Worked example: searching crystals of three elements for a given band gap

Among 10 crystals of three elements, we search for one with a band gap of 1.9 eV within 0.2 eV, calculating each candidate separately with r2SCANh in VASP. All geometries come from an earlier relaxation with PBEsol. Already available for each candidate is its mean atomic mass, as listed here.

```
candidate	structure	mean atomic mass (u)
Y3Si6N11	P4bm	29
NaLiS	P6_3/mmc	21
ZrSnO3	cubic perovskite	52
NaAsF6	Fm-3m	26
BaTiO3	Amm2	47
LiAlS2	R3m	25
Li3VO4	Pmn2_1	17
ZnHgS2	P3m1	83
HgCdSe2	Cm	118
TiCoBi	half-Heusler	105
```

Among crystals of three elements, earlier results show that the band gap is mostly smaller where the mean atomic mass is higher. This rule guides the search.

1. We begin with TiCoBi and obtain 1.4 eV.
2. Too low, then. Next is ZnHgS2, whose mean atomic mass of 83 u is lower, and it yields 1.5 eV.
3. As the value falls short of the target, the next candidate should have a lower mean atomic mass. This is ZrSnO3, at 52 u, which gives 2.7 eV.

In this exercise the search finds no crystal. The results so far, read with the guiding rule, narrow the mean atomic mass of the wanted crystal to the range from 52 u to 83 u. No untried candidate has a value in that range. The best result, 1.5 eV, belongs to ZnHgS2.